Goal: a density of 8.34 g/cm³ for CoSe (NiAs type), within 0.01 g/cm³, by adjusting the strain along [0001] under uniaxial stress. Calculations: PBEsol, VASP. Runs are possible at -3.6, -2.4, -1.2 and 0 % and at no other settings.

Starting at 0 %, I get 8.22 g/cm³. The result so far is too low. Since stretching a crystal usually lowers its density, I moved to -2.4 %, which gives 8.29 g/cm³. Drawing a straight line through the last two results puts the target near -4.1 %. So next is -3.6 %, giving 8.33 g/cm³. Done: -3.6 % gives 8.33 g/cm³, which is within tolerance, after three runs in total.